Screening crystals of space group Pmm2 by effective electron mass

Among 12 crystals of space group Pmm2, we search for an effective electron mass of 0.324 mₑ, with a tolerance of 0.030 mₑ. The effective electron mass is calculated for one candidate after another, with PBE in GPAW 26.7.0. The crystal structures were relaxed with PBEsol before these calculations.

Below is the band gap of each candidate. These numbers are from earlier calculations.

```
candidate      band gap (eV)
Zn2BeHgTe2Se2           0.42
KLaHf2O6                3.60
BaSrHfTiO6              2.56
Ti2AlAuO6               1.39
BaHf2SnO6               3.23
ScAl2InSb4              0.72
Ba3Sn4PbO12             1.36
Al4As3P                 1.31
RbLiTa2O6               2.19
AlInAsP                 1.11
ZnCdSeS                 1.02
Ta3SbO10                1.36
```

I used a trend from earlier results for crystals of space group Pmm2. In these, a larger band gap mostly comes with a larger effective electron mass.

1. The first candidate is KLaHf2O6. Its effective electron mass comes out as 0.674 mₑ.
2. The value is too high, so the next crystal needs a smaller band gap. We try BaSrHfTiO6 (2.56 eV) and get 0.658 mₑ.
3. Since the result is too high, we look for a smaller band gap. RbLiTa2O6 has 2.19 eV. Its result is 0.478 mₑ.
4. The result is above the target. The next candidate should have a smaller band gap. We choose Ba3Sn4PbO12, at 1.36 eV. It gives 0.338 mₑ.

This is within the tolerance. So this crystal is the one, found after four runs.